Effect of pressure on the density of SnPbTeS (R3m), with a target value in view

The aim is to find the pressure at which SnPbTeS (R3m) has a density of 6.82 g/cm³, to within 0.02 g/cm³. I use PBE in VASP 6.6.1. Runs are available at 0, 0.5, 1 and 2 GPa and at no other settings.

I start at 0 GPa and obtain 6.71 g/cm³. My current result is too low, and pressure raises the density. I therefore chose 1 GPa and obtained 6.89 g/cm³. A straight line through the last two runs reaches the target at about 0.61 GPa. The nearest available setting is 0.5 GPa, which gives 6.81 g/cm³. This meets the target within the tolerance, which ends the search after three runs.